### Search over biaxial strain in the (001) plane for a given in-plane stress of HfTiW2Mo2 (Imm2)

This search varies the biaxial strain in the (001) plane for HfTiW2Mo2 (Imm2). The target in-plane stress is −2.80 GPa, within 0.60 GPa. Each run is a calculation with WC in SIESTA 5.4.2. The choice of setting is limited to -2, -1, +1 and +2 %.

The first run, at +2 %, gives 5.31 GPa. The value is too high. We know that more stretching needs more tensile stress. So we move to −1 %. The result is −2.98 GPa. The result is close enough to the target. No further run is needed.